Search over biaxial strain in the (0001) plane for a target mean nearest-neighbour distance of LiScS2 (P3m1)

This section determines the biaxial strain in the (0001) plane for which LiScS2 (P3m1) has a mean nearest-neighbour distance of 2.396 Å, with a tolerance of 0.001 Å. The calculations were done with GPAW 26.7.0 at the PBE+D3(BJ) level. Only the settings 0, +0.5, +1 and +1.5 % can be run.

At +1.5 %, the calculated value is 2.401 Å. The current result is too high. Since stretching a crystal usually moves its atoms apart, the next run uses +1 %, on the side this indicates. It gives 2.398 Å. A linear estimate from the last two points puts the target near +0.67 %. The run at +0.5 %, the closest available setting, gives 2.395 Å. The result is within the tolerance, so no further runs are needed. Total: three runs.

All runs are summarised below in the order of execution.

```
strain (%)  mean nearest-neighbour distance (Å)
1.5                                       2.401
1                                         2.398
0.5                                       2.395
```